To find the strain along [110] under uniaxial stress at which the transverse strain of MgAlHC (P4/mmm) is 0.3 %, within 0.1 %, I ran a series of calculations with PBE+D3 in GPAW. The settings open to us are -1.5, -0.75, +0.75 and +1.5 %, and no other values can be run.

To begin with I tried +0.75 %, which gave -0.2 %. The value so far was too low, and since a crystal that is stretched in one direction usually shrinks across it, the next setting had to lie on the side that corrects this. I chose -1.5 %, which gave 0.5 %. Drawing a straight line through the last two results puts the target at roughly -0.86 %. The closest setting I could use was -0.75 %, and there the result was 0.2 %. Since this lies within the tolerance, the search was complete after three runs.